Among 10 crystals of space group P4_2/mnm, we look for a formation energy of -1.0375 eV/atom within 0.0700 eV/atom, computing each candidate with PBEsol in GPAW. The following table gives the mean nearest-neighbour distance of the candidates, as obtained in earlier calculations.

```
candidate  mean nearest-neighbour distance (Å)
Tl3Ru                                    2.711
BiO2                                     2.219
Tl3Co                                    2.662
WS2                                      2.356
CdS                                      2.491
Ga3Co                                    2.349
NiF2                                     1.985
In3Co                                    2.580
Ta2CdO6                                  2.013
BeS                                      2.082
```

The choice follows a trend seen in earlier results for crystals of space group P4_2/mnm. Those with a larger mean nearest-neighbour distance mostly also have a higher formation energy.

We begin with WS2 and find -0.4904 eV/atom.

To lower the result, we pick BiO2, whose mean nearest-neighbour distance is smaller at 2.219 Å. The calculation gives -1.0138 eV/atom.

This crystal is the one the search looks for, and the search ends after two runs.